# Finding the biaxial strain in the (001) plane that gives BaSn2PbO6 (P4/mmm) the wanted band gap

In this exercise, the biaxial strain in the (001) plane is varied until the band gap of BaSn2PbO6 (P4/mmm) lies within 0.030 eV of 2.118 eV. The band gap is calculated with HSE06@PBE in GPAW. Structures were not relaxed with the method used here but earlier, with PBE. You may choose from -1.6, -0.8, 0, +0.8 and +1.6 %, and no other settings are possible.

At -0.8 %, the first run gives 2.484 eV.

Next, to find out which way to move from a value that is too high, we run at 0 %: 2.356 eV.

Taking a straight line through the last two points, the target falls at about +1.49 %. Running at the nearest setting, +1.6 %, gives 2.104 eV.

Since this is within the tolerance, no further runs are needed. In total the search took three runs.